We are looking among 14 crystals that contain copper for one with a minimum direct gap of 0.358 eV, give or take 0.050 eV. Candidates are calculated one by one with PBE in GPAW.

Here is the formation energy of each candidate, taken from earlier calculations:

| candidate | structure | formation energy (eV/atom) |
|---|---|---|
| NaCuO2 | C2/m | -0.94 |
| AlGaCu2S4 | I-4 | -0.70 |
| NaCuH2Se2 | Pccm | -0.26 |
| SrCuF3 | P2/m | -2.62 |
| CsCuF2 | R-3m | -1.55 |
| CuAg3Cl4 | P-43m | -0.46 |
| InTl2CuCl6 | P-3m1 | -0.94 |
| Cu7AuO4 | C2/m | -0.31 |
| AlGaCu2Se4 | I-4 | -0.56 |
| RbLiCu2Te2 | P-3m1 | -0.56 |
| GaCuTe2 | I-42d | -0.30 |
| NbCuO3 | C2/m | -1.94 |
| NaCuO | P4/mmm | -0.87 |
| SrCuBiS3 | Cmcm | -0.91 |

Earlier work on crystals that contain copper gives a useful rule of thumb: higher formation energy, mostly smaller minimum direct gap. That is what steers the next pick.

First up is NbCuO3, with a minimum direct gap of 1.147 eV. Above target, so on to NaCuO2, where the formation energy is higher (-0.94 eV/atom). It gives 0.861 eV. Too high. Next is CuAg3Cl4, whose formation energy is higher at -0.46 eV/atom, and it gives 0.470 eV. The straight line through the two most recent results hits the target at about -0.32 eV/atom in formation energy. Nearest remaining is Cu7AuO4, at -0.31 eV/atom, giving 0.341 eV. This is the crystal we were looking for, so the search stops after four runs.